Which of 12 crystals that contain lutetium has a bulk modulus of 147 GPa, within 4 GPa? The bulk modulus is calculated for one candidate at a time with SevenNet-l3i5 in SevenNet. The table below gives the mean nearest-neighbour distance of each candidate, taken from earlier calculations.

```
candidate   structure  mean nearest-neighbour distance (Å)
Lu4MgHgS8       F-43m                                2.583
Lu3GaInN5         R3m                                2.314
LuYV2O8           I-4                                1.855
LaLuAl2O6       P-3m1                                1.951
Lu2YAlN4          R3m                                2.301
La2LuScO6          R3                                2.211
LuS         rock salt                                2.691
LuMgScGe2        Cmmm                                2.711
LuTaO4           Cmmm                                2.029
LuGaB4           Cmmm                                1.973
LaLuAl2O6          R3                                1.987
DyLuPt2Bi2      P-4m2                                2.900
```

Earlier results for crystals that contain lutetium show that a larger mean nearest-neighbour distance mostly goes with a lower bulk modulus. This guides the choice among the candidates. The first candidate is LuMgScGe2. Its bulk modulus comes out at 76 GPa. Since this falls short of the target, the search moves to a smaller mean nearest-neighbour distance. La2LuScO6 has 2.211 Å and gives 104 GPa. That is too low. The next candidate has a smaller mean nearest-neighbour distance. It is LuYV2O8, at 1.855 Å, and it gives 149 GPa. This crystal matches the target. The search ends after three runs.